Calculations with PBEsol in VASP 6.6.1 serve to find the pressure at which the lattice parameter a of RbLiMgF4 (P4/mmm) equals 3.8547 Å within 0.0070 Å. Runs could be performed at 0, 2, 4 and 8 GPa and at no other settings.

Starting at 0 GPa, the result is 3.8968 Å. The value so far is too high. Since pressure usually shortens the lattice parameters, the next setting is 4 GPa, which gives 3.8178 Å. A linear estimate from the last two runs puts the target near 2.1 GPa. The closest setting available is 2 GPa, which gives 3.8535 Å. This lies within the tolerance, and the search ends after three runs.

The following table gives all runs in the order of their execution.

```
pressure (GPa)   a (Å)
0               3.8968
4               3.8178
2               3.8535
```